For Al2SbP (R3m), which pressure gives a volume per atom of 22.52 Å³, within 0.10 Å³? I find out by running r2SCAN calculations in the unnamed plane-wave code. Runs are available at 0, 2, 4, 6 and 8 GPa and at no other setting.

The first calculation is at 0 GPa. It gives 24.75 Å³. The value so far is too high. Since pressure lowers the volume per atom, I know which side to search on, and I try 2 GPa next. It gives 24.07 Å³. By a straight line through the two most recent points, the target lies at about 6.6 GPa. At 6 GPa, the closest setting I can use, I get 22.95 Å³. A straight line through the last two runs reaches the target at about 7.5 GPa. The nearest setting available is 8 GPa, and it gives 22.48 Å³. This meets the target of 22.52 Å³ within the tolerance, and the search stops.